### Tuning the volume per atom of C (P6_3/mmc) by biaxial strain in the (0001) plane

The aim of this series is to determine at which biaxial strain in the (0001) plane the volume per atom of C (P6_3/mmc) reaches 5.496 Å³, within 0.020 Å³. Calculations with PBEsol in GPAW are used to answer this. The runs are restricted to -2, -1, 0, +1 and +2 %, and no other settings are available.

The initial run was made at +2 % and produced 5.836 Å³. Because stretching a crystal usually gives it more volume, a value that is too high indicates which side of the range to pursue. The run at 0 % was chosen on that basis and yields 5.612 Å³.

A linear estimate from the last two results places the target at about -1.0 %. The run was made at -1 %, the closest setting available, and yielded 5.502 Å³. This value agrees with the target of 5.496 Å³ within the tolerance, and the search ends here.